The in-plane stress of Al2Ga3SbAs4 (R3m) is to be brought to 1.1 GPa, within 0.2 GPa, by choosing the biaxial strain in the (0001) plane. The calculations use VASP 6.6.1 with PBEsol. Calculations can be done at -1.6, -0.8, +0.8 and +1.6 % and at no other setting.

The first run, at −1.6 %, gives −2.4 GPa. It is known that more stretching needs more tensile stress. With the current value too low, the search continues at −0.8 %, which yields −1.2 GPa. A straight line through the last two runs reaches the target at about +0.73 %. The nearest setting available is +0.8 %, which gives 1.1 GPa. This agrees with 1.1 GPa to within the tolerance, and the search is complete.

The runs discussed so far appear in the table below, in chronological order.

| strain (%) | in-plane stress (GPa) |
|---|---|
| −1.6 | −2.4 |
| −0.8 | −1.2 |
| 0.8 | 1.1 |